## Pressure and the lattice parameter c of NaMnF4 (Cmmm)

At which pressure does the lattice parameter c of NaMnF4 (Cmmm) reach 3.1520 Å, within 0.0050 Å? PBEsol calculations in VASP are used to find out. Runs are available only at 0, 5, 10, 15 and 20 GPa.

We begin at 0 GPa and obtain 3.1881 Å. Because pressure usually shortens the lattice parameters, a value that is too high calls for a move toward 10 GPa. That run gives 3.1246 Å.

A straight line through the last two runs reaches the target at about 5.7 GPa. The nearest available setting, 5 GPa, gives 3.1502 Å. The result matches the target of 3.1520 Å within the tolerance, so the search stops after three runs.